Which of the films with (11-20) faces has the ionisation energy we want

Among 11 films with (11-20) faces, I searched for one with an ionisation energy of 4.98 eV, within 0.09 eV. The calculations used PBEsol in SIESTA, one candidate per run. The geometries come from an earlier relaxation with PBE. That is not the method behind the values here. From earlier calculations we have the band gap for each candidate:

```
candidate,crystal structure,film,band gap (eV)
ZnCdSeS(11-20),P3m1,8.2 Å,1.96
KBrO3(11-20),R3m,12.1 Å,4.14
MgSiO3(11-20),R3c,7.3 Å,3.46
ZnSiN2(11-20),P3m1,7.7 Å,1.12
MgTiO3(11-20),R-3,10.2 Å,2.84
Mg2SeS(11-20),P3m1,8.3 Å,3.04
SrCd2Sb2(11-20),P-3m1,4.8 Å,1.44
AuGe2SbTe5(11-20),P3m1,4.3 Å,0.28
Ge3C(11-20),P6_3mc,3.7 Å,0.17
GeSn2Te2Se(11-20),P3m1,6.5 Å,0.61
Si2Ge(11-20),P3m1,"7.9 Å, H-capped",1.20
```

I went by a trend seen in earlier results for films with (11-20) faces. Those with a larger band gap mostly have a higher ionisation energy.

1. I started with Mg2SeS(11-20), which gives 6.19 eV.
2. The value is too high. Next came SrCd2Sb2(11-20), with a smaller band gap of 1.44 eV. That gives 4.41 eV.
3. The linear estimate from the last two results points to a band gap near 1.95 eV. The closest remaining candidate is ZnCdSeS(11-20), with 1.96 eV. Its result is 5.98 eV.

The short answer is that the search found nothing. In total it took three runs. Based on what we computed and on the search rule, the band gap we need lies between 1.44 eV and 1.96 eV. I went through the candidates we had not tried yet. None of them has a band gap in that range. The best we got was 4.41 eV, for SrCd2Sb2(11-20).